## Matching a wanted maximum zone-centre phonon frequency without LO shift within a set of crystals that contain silicon

Which of 16 crystals that contain silicon has a maximum zone-centre phonon frequency without LO shift of 501.32 cm⁻¹, within 30.00 cm⁻¹? The maximum zone-centre phonon frequency without LO shift is calculated for one candidate at a time, with PBEsol in the unnamed plane-wave code.

Earlier calculations give the mean nearest-neighbour distance of each candidate. The table lists these values.

| candidate | structure | mean nearest-neighbour distance (Å) |
|---|---|---|
| ZrCu2Si2 | I4/mmm | 2.4143 |
| Ba2TiSiO6 | Fm-3m | 2.0470 |
| ZrTaSi2 | P4/mmm | 2.5968 |
| SiPbP2 | I-42d | 2.4185 |
| Ti2TaWSi4 | Pmm2 | 2.6066 |
| ZrTiSi | P4/nmm | 2.6886 |
| Zn2Si | cubic Laves | 2.6730 |
| VSiC2 | P6_3mc | 1.9003 |
| Si3GeO8 | Cmmm | 1.7805 |
| Zr3Si3N8 | P-6 | 1.8323 |
| Ag2SiO3 | Pmmn | 1.8295 |
| Si5GeN8 | Pm | 1.7415 |
| KAgSiO3 | C2/c | 1.8855 |
| HfMoSi | P-62m | 2.6064 |
| ZrTaCo4Si4 | Cmmm | 2.3284 |
| Si2Ge | Fddd | 2.5900 |

For crystals that contain silicon, earlier results link the mean nearest-neighbour distance and the maximum zone-centre phonon frequency without LO shift. A larger mean nearest-neighbour distance mostly means a lower maximum zone-centre phonon frequency without LO shift. The choice of candidates follows this rule. The search begins with Zr3Si3N8. Its maximum zone-centre phonon frequency without LO shift is 949.93 cm⁻¹. Since the value is too high, we move to a larger mean nearest-neighbour distance. The candidate is ZrCu2Si2 (2.4143 Å), which gives 532.16 cm⁻¹. By a linear estimate, the target needs a mean nearest-neighbour distance of about 2.4573 Å. Among the remaining crystals, SiPbP2 is closest at 2.4185 Å. Its result is 491.82 cm⁻¹. This is the crystal we were looking for. No more candidates are needed.